### Finding the biaxial strain in the (001) plane that gives Mg3BN3 (P4/mmm) a chosen volume per atom

The question is which biaxial strain in the (001) plane brings the volume per atom of Mg3BN3 (P4/mmm) to 10.325 Å³, within 0.030 Å³. Calculations with PET-MAD-S 1.6 in UPET answer it. The set of possible settings is limited to -3, -2, -1 and 0 %.

The first run, at 0 %, gives 10.698 Å³. The value so far is too high. It is known that stretching a crystal usually gives it more volume. This points to -1 %. The run there gave 10.516 Å³. The linear estimate from the last two runs is about -2.0 %. The closest setting on offer is -2 %. The result is 10.336 Å³. This meets the target of 10.325 Å³ within the tolerance. The search stops after three runs.